**Reaching a chosen band gap in GaBP2 (P3m1) by adjusting strain along [0001] under uniaxial stress**

Calculations with WC in Elk are used to determine the strain along [0001] under uniaxial stress at which the band gap of GaBP2 (P3m1) comes to 0.335 eV, within a tolerance of 0.010 eV. The structures used here were not relaxed with the same method but had been relaxed beforehand with PBE. In answering it, we can draw only on calculations at -2, -1, 0, +1 and +2 %, the settings at which runs are possible.

At 0 %, the initial run gives a value of 0.288 eV.

So far the value is below the target. To learn which way to go, we make a second run at +1 %, and it returns 0.233 eV.

If the last two results are joined by a straight line, the target falls at about -0.9 %. The closest setting on offer is -1 %, which gives 0.340 eV.

With this result inside the tolerance, the search stops, having taken three runs in total.